# Finding a crystal with a chosen change in volume per atom among phosphorus-doped crystals

In this example we had 14 phosphorus-doped crystals and wanted to find one with a change in volume per atom of 8.2 %, within 0.2 %. We calculated the change in volume per atom with MACE-MPA-0 in MACE 0.3.16, one candidate at a time.

Before starting, we collected the distance to the site's neighbours of every candidate from earlier calculations, as shown in the following table.

| candidate | crystal structure | defect | mean distance to neighbours (Å) |
|---|---|---|---|
| SiGe3 | P3m1 | P-doped, cell of 32 atoms | 2.451 |
| Sc3InO | Pm-3m | P-doped, cell of 35 atoms | 2.414 |
| Ge7Pb | P3m1 | P-doped, cell of 32 atoms | 2.447 |
| Sr2ZrTiO6 | I4/m | P-doped, cell of 40 atoms | 2.346 |
| AlGa4InN6 | P3m1 | P-doped, cell of 48 atoms | 2.216 |
| K5Te3 | I4/m | P-doped, cell of 32 atoms | 3.611 |
| Si4Ge3C | P-43m | P-doped, cell of 64 atoms | 2.354 |
| LiCoO2 | R-3m | P-doped, cell of 28 atoms | 2.277 |
| SiGe | Pm | P-doped, cell of 32 atoms | 2.386 |
| Si5Ge6Sn | P3m1 | P-doped, cell of 48 atoms | 2.396 |
| ZrTi4N5 | I4/m | P-doped, cell of 30 atoms | 2.326 |
| TaNb3N4 | Cm | P-doped, cell of 24 atoms | 2.370 |
| CdSO4 | Pmn2_1 | P-doped, cell of 24 atoms | 2.093 |
| AlIn5As6 | Cm | P-doped, cell of 24 atoms | 2.559 |

Our choice was guided by earlier results for phosphorus-doped crystals. In those, a larger distance to the site's neighbours had mostly come with a smaller change in volume per atom.

As the first candidate we took P-doped Ge7Pb. The result was −0.7 %. Since the value was too low, the next candidate needed a smaller distance to the site's neighbours. We took P-doped AlGa4InN6 (2.216 Å), which gave 2.7 %. Too low. We moved to a crystal with a smaller distance to the site's neighbours and chose P-doped CdSO4, at 2.093 Å. Its result was 8.3 %. This was the crystal we had been looking for, so the search stopped here.